Search over biaxial strain in the (001) plane for a target volume per atom in SnSiO4 (Cmmm)

The question is at which biaxial strain in the (001) plane the volume per atom of SnSiO4 (Cmmm) reaches 10.17 Å³, within 0.01 Å³. Calculations with rigid-ion Morse in LAMMPS answer it. Runs are available only at -0.5, 0, +0.5 and +1 %.

The search starts at 0 %. The result is 10.08 Å³. The last result was too low. The next setting was chosen on the side indicated by a known effect. That effect is that stretching a crystal usually gives it more volume. With +1 %, the value is 10.21 Å³.

A straight line through the last two results meets the target near +0.69 %. The run at +0.5 % gives 10.14 Å³. No available setting reaches 10.17 Å³ within the tolerance. The bracketing neighbours are +0.5 % and +1 %. The closest result is 10.14 Å³, from +0.5 %. A straight line through both results crosses the target at roughly +0.71 %.